## Finding the pressure at which Co3Ni3Cu2 (R-3m) has the desired mean nearest-neighbour distance

For Co3Ni3Cu2 (R-3m), the pressure is sought at which the mean nearest-neighbour distance equals 2.4141 Å to within 0.0040 Å. The calculations use PET-OMat-S in UPET 0.3.1. Runs may be made at 0, 5, 10 and 20 GPa. No other settings are possible.

The first run, at 0 GPa, gives 2.4223 Å. The value obtained is too high. Physically, pressure usually brings the atoms closer together. The search accordingly proceeds to 5 GPa, with a result of 2.4019 Å. The settings 0 GPa and 5 GPa are adjacent, and the target, 2.4141 Å, falls between their results. Neither lies within the tolerance, so the search ends without a match. The nearest result is that of 0 GPa, 2.4223 Å. Linear interpolation places the target at about 2.0 GPa.